In this exercise we ask at which pressure the density of Zr3TiS8 (Amm2) reaches 4.147 g/cm³, within 0.009 g/cm³. We answer it with PBE calculations in VASP. The available settings are limited to 0, 1.5, 3 and 4.5 GPa.

As a starting point we take 0 GPa, which gives 3.961 g/cm³. With the result too low, we use a piece of physics: pressure raises the density. That puts the next setting at 3 GPa, and the calculation gives 4.091 g/cm³. A straight line through the last two runs reaches the target at about 4.3 GPa. The nearest available setting is 4.5 GPa, and it gives 4.149 g/cm³. The result falls within the tolerance, so the search is finished after three runs.